The task is to find, among 14 crystals that contain hafnium, one with a formation energy of -1.3911 eV/atom, within 0.0900 eV/atom. Candidates are calculated one after another with MACE-MPA-0 in MACE.

From earlier calculations we already know the mean nearest-neighbour distance of every candidate, as the following table shows.

```
candidate   structure  mean nearest-neighbour distance (Å)
Hf2TeS3          Ima2                                 2.60
Ba3HfSn2O9       Cmmm                                 2.26
Hf3TiO8          Immm                                 2.03
ZrHf5N6          C2/m                                 2.25
HfAl2        P6_3/mmc                                 2.75
Zr2HfSiS8       P-4m2                                 2.47
Zr3Hf3N4O6         Cm                                 2.09
HfSnS4             Cm                                 2.48
HfNbN            P3m1                                 2.21
Hf3SnO8         Pm-3m                                 2.20
Hf3Si2GeN8         Pm                                 1.85
HfPdSi           Pnma                                 2.57
ZrHf3N4          C2/m                                 2.26
Hf3Sn3O2        P-62m                                 2.45
```

We can use a trend from earlier results for crystals that contain hafnium: those with a larger mean nearest-neighbour distance mostly show a higher formation energy.

The first candidate is HfAl2, and its formation energy comes out as -0.4468 eV/atom. The value is too high. HfSnS4, whose mean nearest-neighbour distance is smaller at 2.48 Å, comes next and gives -0.7743 eV/atom. We next take Hf3TiO8, whose mean nearest-neighbour distance of 2.03 Å is closest to the linear estimate of 1.97 Å from the last two results. It gives -3.5580 eV/atom. A linear estimate from the last two results places the target near a mean nearest-neighbour distance of 2.38 Å. The nearest remaining candidate is Hf3Sn3O2 (2.45 Å), which yields -1.4146 eV/atom. With this result inside the tolerance, the search stops here, after four runs.